## A screen of crystals that contain phosphorus by band gap

Which of 13 crystals that contain phosphorus has a band gap of 8.917 eV, within 0.070 eV? The band gap is calculated for one candidate at a time. The calculations use G0W0@r2SCAN in VASP. These calculations used fixed structures. They had been relaxed earlier with r2SCAN.

The mean atomic mass is already available for all candidates. The table gives it.

<table>
<tr><th>candidate</th><th>mean atomic mass (u)</th></tr>
<tr><td>B5As4P (R3m)</td><td>38</td></tr>
<tr><td>K2Mg2SbP (P4mm)</td><td>47</td></tr>
<tr><td>CsP2H5O8 (P-1)</td><td>20</td></tr>
<tr><td>GaIn2AsP2 (Cm)</td><td>73</td></tr>
<tr><td>In3As2P (I-4m2)</td><td>88</td></tr>
<tr><td>AlGa2P3 (I-4m2)</td><td>43</td></tr>
<tr><td>Al3In2As4P (Imm2)</td><td>64</td></tr>
<tr><td>Al4AsP3 (R3m)</td><td>34</td></tr>
<tr><td>Al7Sb2As2P3 (R3m)</td><td>48</td></tr>
<tr><td>B2AsP (Cm)</td><td>32</td></tr>
<tr><td>B5SbAsP3 (R3m)</td><td>34</td></tr>
<tr><td>GaIn4Sb2P3 (Imm2)</td><td>87</td></tr>
<tr><td>GaIn4As2P3 (Imm2)</td><td>77</td></tr>
</table>

Earlier results for crystals that contain phosphorus show a trend. Those with a higher mean atomic mass mostly have a smaller band gap. This guides the choice.

First comes AlGa2P3. Its result is 2.284 eV. The value falls short. So the search moves to a lower mean atomic mass. Next is CsP2H5O8, with 20 u. It yields 8.946 eV. The value lies within the tolerance. The crystal we wanted has been found.